The goal is to find the share of Si replaced by Sn that brings the lattice parameter c of Si (P6_3/mmc) to 7.613 Å, with a tolerance of 0.060 Å. Each run is a PBEsol calculation in the unnamed code. You can only run the calculation at the following settings: 0, 12.5, 50, 75 and 100 %.

At 12.5 %, the first calculation gives 6.485 Å.

The result is too low, but a single run cannot tell us which way to move. A second run at 50 % gives 6.965 Å.

That moved toward the target, but not far enough. The next run is further on, at 100 %, and gives 7.576 Å.

The result is within the tolerance, and the search is finished after three runs.